## Target lattice parameter a in crystals of space group Im-3m that contain oxygen

Goal: a lattice parameter a of 7.61 Å, within 0.03 Å, among 9 crystals of space group Im-3m that contain oxygen. Method PBE, program VASP, one crystal per run.

Listed below: candidates and mean atomic mass (known beforehand).

| candidate | mean atomic mass (u) |
|---|---|
| LaY3Al4O12 | 35.3 |
| K3W4O12 | 55.0 |
| Ba3SrHf4O12 | 70.3 |
| Sr4ZrTi3O12 | 38.9 |
| Ba4HfSn3O12 | 63.8 |
| Ba4ZrSn3O12 | 59.4 |
| Ba4TiSn3O12 | 57.3 |
| Sr4Zr3TiO12 | 43.2 |
| BaSr3Hf4O12 | 65.3 |

Previous results for crystals of space group Im-3m that contain oxygen: higher mean atomic mass, mostly larger lattice parameter a. Used to order the candidates.

First candidate: Ba4HfSn3O12. Lattice parameter a: 8.38 Å. Above target, so lower mean atomic mass next: Sr4ZrTi3O12, mean atomic mass 38.9 u, gives 8.00 Å. Too high, so the search moves to a lower mean atomic mass. LaY3Al4O12, with 35.3 u, gives 7.48 Å. End of search, no crystal found. Bounds on mean atomic mass implied by the results and the guiding rule: 35.3 u to 38.9 u. No untried candidate lies inside these bounds. Closest: LaY3Al4O12 (7.48 Å).